We look for the biaxial strain in the (11-20) plane that gives TaNbC2 (P-6m2) an in-plane stress of 5.85 GPa, within 1.00 GPa. Each run is a PET-OMat-S calculation in UPET. Runs were possible at a fixed set of settings only. These were -2.4, -1.2, +1.2 and +2.4 %.

The first run is at −2.4 %. It gives −13.58 GPa.

The search tries +1.2 % next and gets 6.43 GPa. The reason for this choice is simple. The value was too low, and more stretching needs more tensile stress. This is close enough to the target of 5.85 GPa. The search stops after two runs.